Let us find, among 9 crystals of four elements, one whose band gap is 4.664 eV within 0.100 eV. We calculate the candidates one by one with PBE in Quantum ESPRESSO. The candidates and their known mean atomic mass are as follows.

```json
[
  {"candidate": "NaYC2O6", "structure": "C2", "mean atomic mass (u)": 23.2},
  {"candidate": "ZnHg6Te6Se", "structure": "R3m", "mean atomic mass (u)": 151.0},
  {"candidate": "SrLi2Nb2O7", "structure": "I4/mmm", "mean atomic mass (u)": 33.3},
  {"candidate": "Cu2AuAsS4", "structure": "P-42m", "mean atomic mass (u)": 65.9},
  {"candidate": "Ca2ScNbO6", "structure": "P4/mmm", "mean atomic mass (u)": 31.4},
  {"candidate": "Na4SiCO6", "structure": "C2", "mean atomic mass (u)": 19.0},
  {"candidate": "CaSc2TiO6", "structure": "R3", "mean atomic mass (u)": 27.4},
  {"candidate": "CsYMn2O6", "structure": "P-6m2", "mean atomic mass (u)": 42.8},
  {"candidate": "Al2GaP2N", "structure": "Imm2", "mean atomic mass (u)": 33.3}
]
```

This trend holds for crystals of four elements in earlier results: a higher mean atomic mass mostly comes with a smaller band gap. It helps us decide which candidate to try.

1. Our first calculation is for CsYMn2O6, and it gives a band gap of 0.000 eV.
2. Being below the target, the result points to a lower mean atomic mass. For NaYC2O6 (mean atomic mass 23.2 u), the calculation gave 4.686 eV.

This crystal meets the target, and we have found it after two runs.